The task is to find the biaxial strain in the (110) plane at which RbLaTa2O7 (P4/mmm) has a volume per atom of 16.08 Å³, within 0.03 Å³. The calculations use PET-OMAD-S in UPET. The available settings are limited to 0, +1, +2 and +3 %.

The search begins at 0 %, which gives 15.41 Å³.

So far the value is too low. It is known that stretching a crystal usually gives it more volume. This points to +1 % as the next setting. The result is 15.62 Å³.

By a straight line through the last two results, the target lies at about +3.2 %. The nearest setting available is +3 %. There the result is 16.08 Å³.

The result is close enough to the target. No further runs are needed.